At which biaxial strain in the (0001) plane does the density of TaSi5C6 (P3m1) reach 4.480 g/cm³, within 0.010 g/cm³? Calculations with GFN1-xTB in tblite answer the question. Calculations are available only at 0, +1, +2 and +3 %.

The first run, at 0 %, gives 4.650 g/cm³. So far the value is too high. It is known that stretching a crystal usually lowers its density, and this points to +1 % as the next setting. The calculation there gives 4.578 g/cm³. On a straight line through the last two runs, the target falls at roughly +2.4 %. The next run is therefore at +2 %, which gives 4.508 g/cm³. The value came closer but not close enough, so the search continues further, at +3 %. It gives 4.438 g/cm³. The search ends without a match. Between +2 % and +3 %, two adjacent settings, the result crosses the target of 4.480 g/cm³, although neither comes within the tolerance. Of the two, +2 % comes closest with 4.508 g/cm³. Interpolating linearly gives a setting of about +2.4 %.